Target: a band gap of 0.828 eV within 0.008 eV for GaAlAs2 (I-42d). Variable: thickness of a film with (110) faces. Calculations: LDA, SIESTA. Before these calculations, the structures had been relaxed with HSE06. Restriction: the setting is limited to 6, 10, 14 and 18 Å.

At 18 Å, the first run gives 0.924 eV. Since the first run already sat at an end of the range and came out too high, every remaining candidate lies on one side of it. Next: 10 Å. Result: 0.805 eV. Since the target falls between the results at 10 Å and 18 Å, the next run is at 14 Å, which lies between them. Result: 0.826 eV. The target is 0.828 eV, and this result is within the tolerance. Total: three runs.